Finding the share of As replaced by Sb that gives Al6As5P (Pm) a chosen density

The task is to find the share of As replaced by Sb at which Al6As5P (Pm) has a density of 3.509 g/cm³. A deviation of 0.020 g/cm³ is allowed. Each run uses r2SCAN in VASP 6.6.1. Settings in between cannot be run. The allowed settings are 0, 40, 60, 80 and 100 %.

The first setting tried is 80 %. It yields 3.910 g/cm³. We are above the target. With one run, the trend is unknown. The next run is at 100 % and gives 3.982 g/cm³.

The last change made things worse. The next setting is 40 %, on the opposite side. It yields 3.729 g/cm³. The direction was right, but the step was too small. The next run is at 0 %. The result is 3.498 g/cm³. The target of 3.509 g/cm³ is met at 0 %, with 3.498 g/cm³. In total we made four runs.